Films that contain sulfur: picking a crystal with the desired surface energy

Among 10 films that contain sulfur, I looked for one with a surface energy of 0.68 J/m² to within 0.02 J/m², running LDA in VASP on one candidate after the other. Earlier calculations already provide the mean nearest-neighbour distance of all candidates:

| candidate | crystal structure | film | mean nearest-neighbour distance (Å) |
|---|---|---|---|
| Zr2HfS6(11-20) | P-3m1 | 4.7 Å | 2.48 |
| PbS(11-20) | NiAs type | 12.2 Å | 2.78 |
| BiSb3Te4S2(010) | Cm | 4.2 Å | 2.62 |
| MgSnSeS(11-20) | R3m | 7.8 Å | 2.51 |
| MgZn2S3(010) | Cc | 11.5 Å | 2.29 |
| IrSbS(100) | Pmn2_1 | 3.8 Å | 2.36 |
| BaS(110) | rock salt | 8.9 Å | 3.00 |
| PdS2(010) | Pbca | 8.4 Å | 2.14 |
| Mg4Se3S(11-20) | R3m | 8.2 Å | 2.45 |
| Ag3AuS2(0001) | R32 | 8.2 Å | 2.32 |

For films that contain sulfur, earlier results link a larger mean nearest-neighbour distance to a lower surface energy in most cases. This is used to pick the next candidate.

I started with Zr2HfS6(11-20) and got a surface energy of 0.23 J/m². Too low. The next candidate is MgZn2S3(010), whose mean nearest-neighbour distance is smaller at 2.29 Å, and it gives 0.68 J/m². This is close enough to 0.68 J/m², and the search ends here after two runs.